Selection among crystals that contain tantalum by formation energy

The target is a formation energy of −0.56 eV/atom, with a tolerance of 0.03 eV/atom, and the candidates are 13 crystals that contain tantalum. Their formation energy is calculated individually with PET-MAD-S 1.6 in UPET. From earlier calculations, the volume per atom of the candidates is as follows.

```
candidate	structure	volume per atom (Å³)
Ta8C5	R-3m	13.10
TaWMo2P4	Pmm2	14.76
TaC	rock salt	11.10
ZrTaSi2	R-3m	17.95
Ta2Nb2MoC5	R-3m	11.05
Ti2Ta2Si3Ge	Pm	15.72
TaW2N3	R32	10.35
Ta3W	Cmmm	17.49
Ba3Mg2Ta3Sb10	Amm2	26.93
Ta3MoC4	Pm-3m	10.91
Hf2Ta3C5	Immm	11.59
TaNb3Sb4	Pmm2	21.40
TaAl4W	P4/mmm	15.47
```

The selection relies on a trend found earlier for crystals that contain tantalum: a larger volume per atom mostly accompanies a higher formation energy. Ta3W is calculated first and gives −0.03 eV/atom. The result exceeds the target. The next candidate is therefore TaW2N3, whose volume per atom is smaller at 10.35 Å³. Its result is −0.56 eV/atom. The crystal sought has thereby been found, after two runs in total.